Worked example: the pressure at which Mg (hcp) reaches a given volume per atom

At what pressure does the volume per atom of Mg (hcp) reach 22.131 Å³, to within 0.040 Å³? We answer this with calculations using r2SCAN in VASP. We are restricted to the settings 0, 0.5, 1 and 1.5 GPa, since runs are possible at these and at no others.

The first run, at 0 GPa, gives 22.424 Å³.
As the current value is too high and pressure lowers the volume per atom, the search moves to 1 GPa. This gives 21.899 Å³.
From a linear estimate, about 0.56 GPa should hit the target. The closest available setting is 0.5 GPa, and its result is 22.154 Å³.
This meets the target of 22.131 Å³ within the tolerance, and the search ends after three runs.